YSc3B2N6 (Cm): effective electron mass as controlled by biaxial strain in the (100) plane

Using r2SCAN+rVV10 in VASP 6.6.1, the biaxial strain in the (100) plane was adjusted from run to run to bring the effective electron mass of YSc3B2N6 (Cm) to 1.19 mₑ, within 0.01 mₑ. The crystal structures had been relaxed beforehand with PBEsol, not with the method used for these calculations. The available settings are limited to -3, -2, -1 and 0 %.

The first run, at 0 %, gives 1.29 mₑ.

The first run used a setting at one end of the available range, and its value was too high. Only settings on one side therefore remain, and the next is -2 %, which gives 1.12 mₑ.

A straight line through the last two runs reaches the target at about -1.2 %. The nearest available setting is -1 %, which gives 1.19 mₑ.

This is within the tolerance of the target, so the search ends here.